Aim: among 13 crystals of four elements, find one with a cohesive energy of 3.02 eV/atom, within 0.10 eV/atom. Candidates are calculated one by one with RPA@HF in VASP 6.6.1. Before these calculations, the crystal structures had been relaxed with r2SCAN.

Already known for all candidates is the mean atomic mass:

\begin{tabular}{lr}
\hline
candidate & mean atomic mass (u) \\
\hline
BeCdTeSe (Pmm2) & 82.00 \\
Al2In2SbAs3 (Amm2) & 78.77 \\
Cs2Ca2SbAs (P4mm) & 90.44 \\
AgGeBO4 (I-4) & 36.47 \\
Be2AlCuS4 (I-42m) & 29.60 \\
Sr2SiGeN4 (I-4) & 41.50 \\
BaBiAsO6 (P312) & 57.47 \\
AlInAsP (P3m1) & 61.92 \\
AlPSe2S2 (C2) & 46.67 \\
AgSiBO4 (I-4) & 30.11 \\
Ca2SiGeO6 (Fm-3m) & 27.69 \\
AlInBP3 (Cm) & 40.92 \\
MgCdSeS (Pmm2) & 61.94 \\
\hline
\end{tabular}

The choice is guided by earlier results for crystals of four elements: a higher mean atomic mass has mostly come with a lower cohesive energy. Starting with Be2AlCuS4, the calculated cohesive energy is 4.12 eV/atom. To come down, the next choice is BaBiAsO6, whose mean atomic mass of 57.47 u is higher. It gives 3.78 eV/atom. This is too high. The next candidate should have a higher mean atomic mass. Al2In2SbAs3, at 78.77 u, gives 3.00 eV/atom. That matches the target of 3.02 eV/atom, so this is the crystal sought, found after three runs.